Identifying crystals that contain tin with a target effective hole mass

Among 9 crystals that contain tin, we seek one with an effective hole mass of 0.90 mₑ to within 0.02 mₑ, calculating the effective hole mass with mBJ in VASP for one candidate at a time. The calculations employ structures relaxed in advance with rev-vdW-DF2.

For each candidate, the minimum direct gap is already available from earlier calculations and is reported below.

| candidate | structure | minimum direct gap (eV) |
|---|---|---|
| SrSnO2 | P4mm | 1.641 |
| GeSn3O4 | C2/m | 1.182 |
| GeSnS2 | P4mm | 0.806 |
| GeSnS2 | Pma2 | 1.010 |
| SnS | Cmcm | 1.076 |
| CdSnO2 | P4mm | 1.720 |
| ZnSnO2 | P4/nmm | 1.465 |
| GeSnS4 | P-3m1 | 1.830 |
| ZrPtSnSe6 | R3 | 1.285 |

Earlier results for crystals that contain tin indicate that those with a larger minimum direct gap mostly also have a larger effective hole mass, and this trend guides the choice of candidates. ZrPtSnSe6 is calculated first and gives 0.47 mₑ. The result is below the target, so CdSnO2, with a larger minimum direct gap of 1.720 eV, is calculated next and gives 0.89 mₑ. This crystal therefore meets the criterion of 0.90 mₑ, and the search concludes after two runs.